**Search over strain along [001] under uniaxial stress for a specified volume per atom of C (diamond)**

This entry records a search for the strain along [001] under uniaxial stress at which C (diamond) has a volume per atom of 5.669 Å³, to within 0.006 Å³. All runs use vdW-DF-cx in SIESTA 5.4.2. It should be recorded that runs were possible at -3, -2, -1 and 0 % and at no other settings.

Starting at 0 %, the calculation yielded 5.716 Å³.

Given that stretching a crystal usually gives it more volume, a value that is too high indicates on which side the next setting should lie. Accordingly, -2 % was chosen and gave 5.630 Å³.

According to a linear estimate based on the last two runs, the target lies at about -1.1 %. The nearest possible setting is -1 %, and it gave 5.672 Å³.

The target is thus met within the tolerance, and the search concludes.